# Screening crystals of space group C2/m by band gap

We search 11 crystals of space group C2/m for a band gap of 1.7 eV, within 0.2 eV, calculating one candidate at a time with LDA in Quantum ESPRESSO 7.5.

For each candidate, the table gives the known mean atomic mass.

```
candidate   mean atomic mass (u)
Hf2W2N5                    88.30
Sc4ZnPt                    73.38
WMoSi4                     65.36
InCu3Rh2O6                 50.61
MgV2O6                     24.69
Li2MnO3                    19.47
CoSi                       43.51
Li2CuO2                    21.88
MgSiO3                     20.08
K2IBr                      71.25
As                         74.92
```

Earlier results for crystals of space group C2/m show that those with a higher mean atomic mass mostly have a smaller band gap. We use this to guide the choice.

We start with Hf2W2N5, whose band gap comes out at 0.0 eV.

We need a higher value, so we choose WMoSi4, with a lower mean atomic mass of 65.36 u. Its result is 0.0 eV.

That is too low, so we turn to a crystal with a lower mean atomic mass: CoSi, with 43.51 u. It gives 0.0 eV.

The value is too low. Next comes Li2MnO3, whose mean atomic mass of 19.47 u is lower, and it gives 1.6 eV.

This is the crystal we are looking for, so the search stops here.